## Search among crystals that contain boron for a target volume per atom

Runs with PBE in VASP are used to find a crystal with a volume per atom of 12.9 Å³, within 0.7 Å³. There are 13 crystals that contain boron to choose from, and they are calculated one at a time.

For every candidate, the mean atomic mass is already known. It is given in the table below.

\begin{tabular}{lrr}
\hline
candidate & structure & mean atomic mass (u) \\
\hline
Cd2Co21B6 & Fm-3m & 53 \\
Y2In3BAs6 & Cm & 82 \\
GaInB2Sb4 & Cm & 87 \\
ScB3N4 & Cm & 17 \\
TiB2 & P6/mmm & 23 \\
MnFeW4B4 & P4/m & 89 \\
MnCr4B2As & I4/mcm & 45 \\
Cr5B3 & I4/mcm & 37 \\
CrRuMoB2 & Pnnm & 54 \\
LaB5P & P4mm & 32 \\
Mn21Sn2B6 & Fm-3m & 50 \\
Be2B & antifluorite & 10 \\
Cr3W3B & Fd-3m & 103 \\
\hline
\end{tabular}

For crystals that contain boron, earlier results link mean atomic mass and volume per atom. A higher value of one mostly comes with a higher value of the other. The choice of candidates follows this.

The search starts with MnFeW4B4. The result is 10.6 Å³. The value is below the target. The next candidate should have a higher mean atomic mass. Cr3W3B has 103 u, and it gives 12.9 Å³. This is within the tolerance. This crystal is the one sought.